### Zn6Ni5Au (Pmmm): finding the strain along [100] under uniaxial stress for a given transverse strain

Which strain along [100] under uniaxial stress gives Zn6Ni5Au (Pmmm) a transverse strain of 0.44 %, within 0.04 %? Runs with PBEsol in the unnamed plane-wave code settle this. Calculations can only be run at the following settings: -1, -0.5, +0.5 and +1 %.

The first run, at +1 %, gives −0.38 %.

At present the value is too low. It is known that a crystal that is stretched in one direction usually shrinks across it, so the search moves to +0.5 %. This gives −0.19 %.

A straight line through the last two runs reaches the target at about −1.16 %. The nearest available setting is −1 %, which gives 0.43 %.

That lies within the tolerance, and the search is complete after three runs.